The question here concerns Cd3Ni3Au2 (Pmmm): for what biaxial strain in the (001) plane is its maximum zone-centre phonon frequency without LO shift equal to 188.89 cm⁻¹, within 0.40 cm⁻¹? I address it with PBE, as implemented in the unnamed plane-wave code. The available data are limited to the settings -0.8, 0, +0.8 and +1.6 %.

At +1.6 %, the starting point, the result is 183.78 cm⁻¹. I began at one end of the range of settings, and the result there was too low. All remaining candidates lie on the opposite side, so the second run uses +0.8 %. It gives 185.99 cm⁻¹. The straight line through the previous two results meets the target near -0.25 %. I chose 0 % as the closest setting and obtained 188.74 cm⁻¹. This lies within the tolerance of the target, so I end the search here, after three runs.